The density of ZrHf3O8 (I-42m) was calculated with CP2K at the PBE level for several values of the share of Hf replaced by Ti, until a value of 5.54 g/cm³ was reached within 0.30 g/cm³. Only the settings 0, 33.3, 66.7 and 100 % could be sampled in the calculations.

A first run at 33.3 % gave 7.76 g/cm³. A second run at 0 % was made to determine the direction, since the first value was too high. It yielded 9.27 g/cm³. A linear estimate based on the last two results places the target near 82 %. The closest available setting is 66.7 %, at which 6.26 g/cm³ was obtained. The direction of the last step was correct, but a larger change was needed. At 100 %, a value of 4.74 g/cm³ was found. The target of 5.54 g/cm³ falls between the results obtained with 66.7 % and 100 %, which are neighbouring settings, yet neither result lies within the tolerance. The nearer value, 6.26 g/cm³, corresponds to 66.7 %. An estimate of approximately 82 % is obtained by linear interpolation.